At which biaxial strain in the (0001) plane does the in-plane stress of Se (P3_221) come to −1.0 GPa, give or take 0.1 GPa? We answer this with PBEsol+D3 runs in SIESTA. The available settings are limited to -1.6, -0.8, +0.8 and +1.6 %, and the answer must be sought among these.

First run at +0.8 %: 0.4 GPa. With the value too high and knowing that more stretching needs more tensile stress, we step over to −1.6 %. That run gives −1.0 GPa. That matches −1.0 GPa within the tolerance. Search finished.